At what biaxial strain in the (111) plane does the density of ZrCu (CsCl type) come to 7.644 g/cm³, within 0.020 g/cm³? This is answered by calculations with EAM, carried out in LAMMPS. The settings covered by the runs are -1, 0, +1 and +2 %. No other settings can be checked with this data.

A first run is made at 0 %. It gives 7.682 g/cm³.

The current value is too high, and stretching a crystal usually lowers its density. The search therefore moves to +1 %, which gives 7.578 g/cm³. Between the neighbouring settings 0 % and +1 %, the result passes through the target of 7.644 g/cm³. Neither of the two results is within the tolerance, however, so no setting is accepted. The closest result comes from 0 % and is 7.682 g/cm³. A linear estimate places the target at about +0.4 %.